**Selection by formation energy from crystals of space group Pm that contain phosphorus**

For 12 crystals of space group Pm that contain phosphorus I look for a formation energy of -0.135 eV/atom, allowing 0.030 eV/atom. The formation energy is calculated in VASP with PBEsol, one candidate after another.

I list the volume per atom of each candidate as found in earlier calculations.

```
candidate    volume per atom (Å³)
AlGa2In3P6                  22.65
FeNiP2Br2                   16.68
AlInAsP                     24.02
Al3In5Sb5P3                 28.84
Zr4As5P3                    17.74
Cs2AsPH4O8                  15.01
AlGa2BP4                    17.82
Ga6As4PN                    20.04
AlIn7Sb2P6                  26.81
AlGa2InSbP3                 23.42
AlIn3SbAsP2                 26.90
Si2Ge3SnP8                  21.51
```

In earlier results for crystals of space group Pm that contain phosphorus, crystals with a larger volume per atom mostly had a higher formation energy. I rely on this when picking the next candidate. The first candidate is FeNiP2Br2, and its formation energy comes out as -0.276 eV/atom. The result stays under the target, so the next candidate should have a larger volume per atom. For AlGa2BP4, with 17.82 Å³, I get -0.300 eV/atom. The result for AlGa2BP4 moved away from the target, against the rule of thumb, so volume per atom is not all that counts. I continue the search. Since the result lies below the target, I choose a candidate with a larger volume per atom. It is Ga6As4PN (20.04 Å³), and the result is -0.264 eV/atom. On a straight line through the last two results the target lies at a volume per atom of about 28.00 Å³, so I go to Al3In5Sb5P3, which comes nearest among the rest at 28.84 Å³. It yields -0.120 eV/atom. This is the crystal I was looking for.